At what biaxial strain in the (100) plane does the mean nearest-neighbour distance of SiGe9 (Imm2) come to 2.448 Å? A result within 0.001 Å is accepted, and each run is made with SevenNet-l3i5 in SevenNet. Only a limited set of settings is available for the calculations, namely -1.5, -1, -0.5 and 0 %.

A starting value of 2.459 Å is obtained at 0 %. It is known that stretching a crystal usually moves its atoms apart. With the current value too high, the setting is therefore moved to -0.5 %, and 2.455 Å is obtained.

Drawing a straight line through the two most recent results places the target at about -1.38 %. The calculation is carried out at -1.5 %, the setting closest to this, giving 2.443 Å. A straight line through the last two runs reaches the target at about -1.08 %. The nearest available setting is -1 %, which gives 2.449 Å. The target of 2.448 Å is thus met within the tolerance, and the search is complete after four runs.